## Tuning the density of Sb4Te3S3 (C2/m) by pressure

The target is a density of 5.99 g/cm³ for Sb4Te3S3 (C2/m), with a tolerance of 0.02 g/cm³. We vary the pressure and compute each setting with PBE+D3(BJ) in CP2K. We restrict the calculations to the settings 0, 1, 2 and 3 GPa, since the setup admits no others.

We start at 0 GPa and obtain 5.61 g/cm³.

So far the value is too low. We know that pressure raises the density. The next run therefore uses 2 GPa and returns 5.88 g/cm³.

A linear estimate from the last two runs places the target near 2.8 GPa. We run at 3 GPa, the closest setting available, and obtain 6.00 g/cm³.

This is close enough to the target of 5.99 g/cm³, and the protocol ends after three runs.